The target is a mean nearest-neighbour distance of 2.4942 Å for FeNi (P4/mmm), with a tolerance of 0.0020 Å, and the setting to be varied is the shear strain between [001] and [100]. The calculations are done with r2SCAN in the unnamed plane-wave code. The calculations are possible at the settings 0, +1.2, +2.4 and +3.6 % and at no others.

The initial run is made at 0 % and gives 2.5052 Å. The search began at one of the two extreme settings, and the value obtained there was too high. This leaves only the settings on a single side as options, and +1.2 % was run next. It gave 2.4946 Å. This result lies close enough to the target, so no further runs are needed.